The task in this exercise is to find the thickness of a film with (100) faces that brings the mean nearest-neighbour distance of Ca4SbAsO (I4mm) to 2.544 Å, to within 0.001 Å, using PBEsol as implemented in Quantum ESPRESSO. Calculations are available only at the following settings: 4.6, 6.8, 9.1 and 11.4 Å.

The first run, at 4.6 Å, gives 2.518 Å.

Here the first result is too low, and it came from an extreme setting. That leaves settings on one side only. Taking 9.1 Å next, we obtain 2.544 Å.

This is within the tolerance, so the search ends.